Finding the right biaxial strain in the (10-10) plane for a chosen Fermi velocity in MnFe2 (CdI2 type)

At which biaxial strain in the (10-10) plane does the Fermi velocity of MnFe2 (CdI2 type) reach 2.816 ×10⁵ m/s, within 0.006 ×10⁵ m/s? Calculations with PBE in GPAW can answer this. Runs were possible at a fixed set of settings only. These were -1.5, -0.75, 0, +0.75 and +1.5 %.

The first run is at 0 %. It gives 2.799 ×10⁵ m/s.

That is too low. One run does not show which way to go, so we try -0.75 %. It gives 2.828 ×10⁵ m/s. No setting hits the target. -0.75 % and 0 % sit next to each other, and their results bracket 2.816 ×10⁵ m/s. Both miss by more than the tolerance allows. -0.75 % comes closest, at 2.828 ×10⁵ m/s. Drawing a straight line between them puts the target near -0.44 %.